**Volume per atom of HfSnO4 (P4/mmm) as a function of pressure**

This section searches for the pressure that gives HfSnO4 (P4/mmm) a volume per atom of 10.362 Å³, with a tolerance of 0.020 Å³. All runs use PBEsol, as implemented in GPAW 26.7.0. The available settings are limited to 0, 4, 8 and 12 GPa.

We start at 0 GPa, which gives 10.831 Å³. So far the value is too high. The next setting, 8 GPa, is chosen on the side indicated by the fact that pressure lowers the volume per atom, and it gives 10.499 Å³. A straight line through the last two runs reaches the target at about 11.3 GPa. The nearest available setting is 12 GPa, which gives 10.352 Å³. The result lies within the tolerance, so the search stops here.